**Which share of P replaced by As gives AlP (wurtzite) the wanted density**

The question is at which share of P replaced by As the density of AlP (wurtzite) reaches 2.3 g/cm³, within 0.1 g/cm³. I answered it with PBE calculations in VASP 6.6.1. Runs are possible only at 0, 16.7, 66.7, 83.3 and 100 %.

I started at 66.7 %, which gives 3.2 g/cm³. That is too high, and one run does not show which way to go, so the second run is at 0 %. It gives 2.3 g/cm³. The result is within the tolerance. The search is finished after two runs.